## Pressure as a control parameter for the density of CoNiPt2Si2 (R3m)

Calculations at the rev-vdW-DF2 level with CP2K were used to find the pressure for which the density of CoNiPt2Si2 (R3m) equals 11.523 g/cm³ to within 0.050 g/cm³. Only the settings 0, 5, 10 and 20 GPa could be sampled in the calculations.

At 0 GPa, a value of 11.266 g/cm³ was obtained.

The value obtained so far was too low. Since pressure raises the density, the search moved to 10 GPa, which gave 11.819 g/cm³.

The target is reached at about 4.6 GPa according to a straight line through the last two results. At 5 GPa, the closest available setting, 11.555 g/cm³ was found.

With this value, the target is reproduced within the tolerance, and the search was terminated.